### Share of S replaced by Se needed for a chosen transverse speed of sound in BaS (rock salt)

For BaS (rock salt), I need the share of S replaced by Se that brings the transverse speed of sound to 2.147 km/s, within 0.020 km/s. The runs use PET-OMat-S in UPET. Only 0, 25, 50, 75 and 100 % can be computed, so I stay with those.

I start at 25 %. It gives 2.314 km/s.
That is above the target. I cannot yet tell the direction, so I run 0 % as well. Result: 2.404 km/s.
A linear estimate gives about 71 %. I take 75 %, the nearest setting, and get 2.151 km/s.
This result is within the tolerance, so no further runs are needed.